**Searching crystals of four elements for a chosen formation energy**

Using PBEsol in Quantum ESPRESSO 7.5, we calculate the formation energy of 11 crystals of four elements one at a time until one reaches −0.5010 eV/atom, within 0.0900 eV/atom. The following table gives the mean atomic mass, already available for all candidates.

```
candidate,mean atomic mass (u)
MgHgH3F (Amm2),41
ScAlCdCu (F-43m),62
NiPtMo2Si4 (Pm),70
Ga2SbAs2P (Cm),74
ScGa2InSe6 (R3),77
ScCuW2O8 (C2/c),50
Ga2InAu3C3 (P-62m),98
Y2Al5InN8 (R-3m),34
HgPbSeS (P3m1),130
BaCaZr2O6 (Amm2),46
HfTi4C2N3 (R3m),44
```

Within crystals of four elements, earlier results link a higher mean atomic mass to a higher formation energy in most cases, which offers a guide for the search. The first candidate is HgPbSeS, and its formation energy comes out as −0.2089 eV/atom. This is too high, so a crystal with a lower mean atomic mass is chosen next: Ga2InAu3C3, with a mean atomic mass of 98 u. It gives 0.6160 eV/atom. Contrary to the expected tendency, Ga2InAu3C3 lies further from the target. The mean atomic mass alone does not decide the outcome, and we continue. As the value is too high, the next candidate should have a lower mean atomic mass. For NiPtMo2Si4, with 70 u, the calculation gives −0.4418 eV/atom. This crystal is therefore the one being looked for, and the search stops.